We ask at which biaxial strain in the (001) plane the mean nearest-neighbour distance of AlSb (zinc blende) reaches 2.7092 Å within 0.0010 Å, and answer this with PET-OMat-S calculations in UPET 0.3.1. We compute this quantity only at 0, +0.5, +1 and +1.5 %.

Starting at +1.5 %, we obtain a value of 2.7115 Å. Because stretching a crystal usually moves its atoms apart and the present value is too high, we choose +0.5 % as the next setting. It gives 2.7019 Å. With the target between the values at +0.5 % and +1.5 %, the next run goes to +1 %. It yields 2.7066 Å. Between +1 % and +1.5 %, two adjacent settings, the result passes through the target of 2.7092 Å without either run landing within the tolerance. The better of the two is +1.5 %, at 2.7115 Å. A linear estimate puts the crossing at roughly +1.27 %.